## Adjusting biaxial strain in its plane to obtain a given minimum direct gap for GaSe (single layer)

The question is at which biaxial strain in its plane the minimum direct gap of GaSe (single layer) reaches 2.82 eV, within 0.05 eV. I answer it with r2SCAN calculations in VASP 6.6.1. I can run the calculations only at the following settings: -2, -1, 0, +1 and +2 %.

Run 1 is at 0 %. It gives 2.54 eV.
The value is below the target, and one run does not show the direction. A second run at -2 % gives 3.06 eV.
From a straight line through the last two results, I expect the target near -1.1 %. At -1 %, the nearest setting I can use, the result is 2.80 eV.
With this the target is met, and I close the search after three runs.